Data for crystals that contain strontium: locating a given effective hole mass

Which of 13 crystals that contain strontium has an effective hole mass of 1.18 mₑ, within 0.06 mₑ? To answer this, the effective hole mass is calculated for one candidate at a time with PBEsol in VASP 6.6.1. Earlier calculations provide the band gap of every candidate, as listed in the following table.

| candidate | band gap (eV) |
|---|---|
| Sr3Ti2O7 (I4/mmm) | 1.9 |
| Ba3SrF8 (Pm-3m) | 6.5 |
| SrZn2O3 (Immm) | 1.3 |
| SrMgGe (half-Heusler) | 0.8 |
| Sr2TiPbO6 (P4mm) | 0.8 |
| BaSrO4 (C2/m) | 2.4 |
| SrLa3As3S (P-6m2) | 0.6 |
| SrGaSnH (P3m1) | 0.4 |
| Sr3MgSe4 (Pm-3m) | 0.7 |
| BaSr3Cl8 (Pm-3m) | 5.2 |
| SrH2 (fluorite) | 0.5 |
| BaSrHfTiO6 (Pmmm) | 2.3 |
| Sr3HfTi2O9 (Cmmm) | 2.2 |

For crystals that contain strontium, previous results indicate that the band gap and the effective hole mass tend to rise together, a larger band gap mostly accompanying a larger effective hole mass. The next candidate is chosen with this in mind.

Beginning with SrH2, the result is 0.31 mₑ.

This is too low, so the next candidate has a larger band gap: BaSrHfTiO6, with 2.3 eV. It gives 1.19 mₑ.

The crystal sought has therefore been found, after two runs.